This workflow searches 10 crystals of space group Imm2 for a formation energy of -1.6488 eV/atom, accepting results within 0.0700 eV/atom. Each candidate is calculated in turn with HSE06 in the unnamed plane-wave code. The mean nearest-neighbour distance of each candidate is known from earlier calculations and is listed below.

| candidate | mean nearest-neighbour distance (Å) |
|---|---|
| BaSrPb2O6 | 2.2386 |
| HfAu7Pt | 2.7811 |
| V3Ir4W | 2.4909 |
| Ag7AuSn | 2.9158 |
| BaSrCa2Sb2O | 2.7986 |
| W4Si3Ge5 | 2.6191 |
| ScAu7Pt | 2.7973 |
| Al5CoPd3 | 2.4892 |
| TiAu3Pt5 | 2.7378 |
| CaHf2PbO6 | 2.1533 |

Earlier results for crystals of space group Imm2 show that those with a larger mean nearest-neighbour distance mostly have a higher formation energy, and this guides the choice of the next candidate.

The first candidate is HfAu7Pt, with a calculated formation energy of -0.2135 eV/atom. Since the value is too high, Al5CoPd3 is tried next because of its smaller mean nearest-neighbour distance of 2.4892 Å. Its result is -0.6638 eV/atom. Too high. The next choice is BaSrPb2O6, whose mean nearest-neighbour distance of 2.2386 Å is smaller, and it yields -1.6829 eV/atom. With this result inside the tolerance, the crystal sought has been found.